Calculations with PBE in Quantum ESPRESSO 7.5 were used to locate the biaxial strain in the (0001) plane at which the band gap of Ge3Sn3N8 (R3) came to 0.554 eV, within 0.020 eV. Only the settings -0.8, 0, +0.8 and +1.6 % were available for the calculations.

The search began at 0 %, which gave 0.483 eV. With the value below the target and only one run available, the direction was unknown. A second run at +1.6 % gave 0.187 eV. The result moved further from the target, and the search turned to the other side, at -0.8 %, which gave 0.561 eV. The result was accordingly accepted as matching the target of 0.554 eV, and the search was stopped.